Search among crystals with the wurtzite structure for a target elastic constant C44

We search 15 crystals with the wurtzite structure for an elastic constant C44 of 94.00 GPa within 5.00 GPa. The elastic constant C44 of each candidate is calculated separately with PET-MAD-S 1.6 in UPET. We list the mean nearest-neighbour distance of the candidates in the table below. The values are taken from earlier calculations.

```
candidate  mean nearest-neighbour distance (Å)
GaN                                      1.945
AlN                                      1.888
BN                                       1.561
InP                                      2.555
SiC                                      1.885
GeSn                                     2.661
CdSe                                     2.654
MgO                                      1.972
ZnS                                      2.334
ZnSe                                     2.454
CdTe                                     2.839
InN                                      2.159
CdS                                      2.541
WN                                       1.974
MgS                                      2.451
```

We rely on a trend found in earlier results for crystals with the wurtzite structure. A larger mean nearest-neighbour distance there mostly comes with a lower elastic constant C44. This trend informs which candidate to try.

Starting with InP, the result is 24.47 GPa. Too low a result calls for a smaller mean nearest-neighbour distance. The candidate InN, at 2.159 Å, gives 48.53 GPa. The value lies below the target. The next choice is MgO, with a smaller mean nearest-neighbour distance of 1.972 Å. It gives 63.28 GPa. The last two results, joined by a straight line, point to a mean nearest-neighbour distance of about 1.583 Å. BN is nearest among those left (1.561 Å) and gives 316.31 GPa. A linear estimate gives a mean nearest-neighbour distance of about 1.922 Å. Among the remaining candidates, GaN comes closest at 1.945 Å. It gives 94.10 GPa. This value is within the tolerance. The search ends with this crystal, after five runs.